The goal is the strain along [110] under uniaxial stress at which PbTiO3 (P4mm) has a uniaxial stress of −1.182 GPa, to within 0.200 GPa. Each run uses PBEsol in VASP. The choice of setting is limited to -1.6, -0.8, +0.8 and +1.6 %.

The first setting tried is +0.8 %. It yields 1.353 GPa. The value so far is too high. Since more stretching needs more tensile stress, the next setting is −1.6 %. It gives −2.015 GPa.

Assuming a straight line through the last two runs, the target falls at about −1.01 %. The nearest setting, −0.8 %, gives −1.181 GPa. The target is −1.182 GPa, and this result lies within the tolerance. We stop here.

The table lists all runs in the order they were made.

```
strain (%)  uniaxial stress (GPa)
0.8                         1.353
−1.6                       −2.015
−0.8                       −1.181
```